Using PET-OMat-S in UPET 0.3.1, the defect formation energy was calculated for one candidate at a time, to find which of 10 tin vacancies in crystals that contain oxygen reaches 2.89 eV, within 0.30 eV. Below, each candidate is listed with its maximum shift of a host atom as found in earlier calculations.

```
candidate  crystal structure                                      defect  max. shift of a host atom (Å)
HfSnO4                  Cmmm                Sn vacancy, cell of 23 atoms                          0.513
Zn2SiSnO6                 R3                Sn vacancy, cell of 39 atoms                          2.743
SnSiO4               P-42_1m                Sn vacancy, cell of 23 atoms                          0.110
LiSn2SbO6                 R3  Sn vacancy (site 1 of 2), cell of 29 atoms                          2.946
MgCdSn2O6                 R3  Sn vacancy (site 2 of 2), cell of 39 atoms                          0.484
SiSn3O8                 Cmmm  Sn vacancy (site 1 of 2), cell of 23 atoms                          0.160
Al2SnPbO6                 R3                Sn vacancy, cell of 39 atoms                          0.407
RbKSn2O3                R-3m                Sn vacancy, cell of 27 atoms                          0.618
LiAlSn2O6                 R3  Sn vacancy (site 1 of 2), cell of 39 atoms                          0.685
SnO2                P4_2/mnm                Sn vacancy, cell of 23 atoms                          0.097
```

For tin vacancies in crystals that contain oxygen, previous calculations suggest a simple rule: where the maximum shift of a host atom is larger, the defect formation energy is mostly lower. The next candidate is picked accordingly.

The search begins with the Sn vacancy in LiAlSn2O6, which gives 8.92 eV. That is too high, so a crystal with a larger maximum shift of a host atom comes next: the Sn vacancy in Zn2SiSnO6, with a maximum shift of a host atom of 2.743 Å. It gives 8.26 eV. The result lies above the target. We therefore moved to a larger maximum shift of a host atom and tried the Sn vacancy in LiSn2SbO6 (2.946 Å), which gives 2.79 eV. So this is the crystal we were after, and no further candidates need checking.